# Finding the share of Mg replaced by Ba that gives MgO (rock salt) the lattice parameter a we want

We run Quantum ESPRESSO with LDA on MgO (rock salt) and change the share of Mg replaced by Ba until the lattice parameter a lands on 4.7687 Å, within 0.0600 Å. The settings we can actually compute are 0, 25, 50, 75 and 100 %, and that is the full list.

Running first at 50 %, we get 5.0602 Å.

That is too high, and one run doesn't tell us which way to go, so we try 25 % next, which gives 4.7359 Å.

We now hit 4.7687 Å within the tolerance, which finishes the search after two runs.

If we interpolate between the runs, we hit exactly 4.7687 Å at about 27.5 %.